The mean nearest-neighbour distance of TiCoGe (P-62m) should come to 2.4738 Å, give or take 0.0010 Å. We vary the biaxial strain in the (0001) plane and compute the mean nearest-neighbour distance with MACE-MPA-0 in MACE. The available settings are -1.5, -0.75, 0, +0.75 and +1.5 %. No other settings can be run.

We start at 0 %. The result is 2.4668 Å. The value so far is too low. Since stretching a crystal usually moves its atoms apart, the next setting is +1.5 %. It gives 2.4771 Å.

A straight line through the last two runs reaches the target near +1.02 %. The closest available setting is +0.75 %, which gives 2.4741 Å. That matches 2.4738 Å within the tolerance, and the search is done.